## Finding the thickness of a film with (110) faces that gives GaP (zinc blende) the wanted ionisation energy

We want the thickness of a film with (110) faces at which GaP (zinc blende) has an ionisation energy of 5.38 eV, within 0.01 eV. The calculations for this are done with WC in GPAW 26.7.0. The crystal structures themselves come from an earlier relaxation with PBE, a separate method. We can only run the calculations at the following settings: 5.8, 7.8, 9.7 and 11.7 Å. Values in between are not available.

The calculation at 5.8 Å comes first and gives 5.43 eV. Here is what we know so far: the first run used the end of the range, and its value is too high. The remaining settings all lie on one side of it. Trying 9.7 Å next, we get 5.33 eV. The target is somewhere between the results at 5.8 Å and 9.7 Å. A run at 7.8 Å, between them, gives 5.38 eV. That is close enough to the target of 5.38 eV, so the search stops here after three runs.